To find the biaxial strain in the (110) plane that brings the volume per atom of Ba2ZrTiO6 (P4/mmm) to 14.044 Å³ (within 0.050 Å³), I ran a series of rigid-ion Morse calculations with LAMMPS 22 Jul 2025. You can't pick an arbitrary value here. Runs are possible only at -3, -1.5, 0, +1.5 and +3 %.

The first run, at 0 %, gives 13.766 Å³.

At this point the result is too low. The physics helps here: stretching a crystal usually gives it more volume. So +1.5 % is the sensible next step, and it returns 14.014 Å³.

The result is within the tolerance around the target, which ends the search after two runs.